There are 10 crystals of three elements to choose from. We want one whose formation energy is -0.968 eV/atom, to within 0.070 eV/atom. The formation energy is calculated for each candidate in turn, with VASP at the PBEsol level. For each candidate, the mean nearest-neighbour distance is known from earlier calculations. The table lists these values.

| candidate | mean nearest-neighbour distance (Å) |
|---|---|
| Mg2Zn3O5 (Cm) | 1.97 |
| RbRe2O6 (Fd-3m) | 2.06 |
| NbRuMo (P3m1) | 2.69 |
| TiAlRu2 (P4/mmm) | 2.60 |
| InSnTe2 (P4/mmm) | 3.11 |
| Co2NiRu3 (P-3m1) | 2.41 |
| Mn3AuPd2 (Cmmm) | 2.69 |
| Nd2NiSi3 (P-6m2) | 2.56 |
| PrFeS3 (cubic perovskite) | 2.43 |
| MgCdTe2 (Pmc2_1) | 2.79 |

For crystals of three elements, earlier results link mean nearest-neighbour distance and formation energy. A larger mean nearest-neighbour distance usually means a higher formation energy. The choice follows that link.

1. For Nd2NiSi3, the first candidate, we get -0.719 eV/atom.
2. Above target. The next choice is PrFeS3, with a smaller mean nearest-neighbour distance of 2.43 Å. Its result is -1.007 eV/atom.

The result is close enough to the target. So this crystal is the one we wanted.